To find the strain along [010] under uniaxial stress at which CoWSi (Amm2) had a uniaxial stress of −3.0 GPa, within 0.6 GPa, a series of PBE calculations was run in VASP 6.6.1. Runs were possible at -1.6, -0.8, +0.8 and +1.6 % and at no intermediate or further settings.

The first value obtained, at +0.8 %, was 2.8 GPa. The value so far was too high. Since more stretching needs more tensile stress, the next run used −0.8 %, which gave −3.0 GPa. This met the target within the tolerance, which concluded the search.